## Tuning the density of Co3RhRu4 (Pmm2) by biaxial strain in the (001) plane

The question is which biaxial strain in the (001) plane gives Co3RhRu4 (Pmm2) a density of 11.750 g/cm³, allowing a deviation of 0.030 g/cm³. I answer it with VASP, at the PBEsol level. Only the settings -2, -1, 0, +1 and +2 % are open to calculation.

Beginning with +2 %, I get 11.314 g/cm³.

I next try 0 %, because the current value is too low and stretching a crystal usually lowers its density. The run gives 11.610 g/cm³.

The linear estimate through the last two points is −0.9 %. Taking the nearest available setting, −1 %, I obtain 11.758 g/cm³.

This result lies close enough to 11.750 g/cm³, and the search ends after three runs.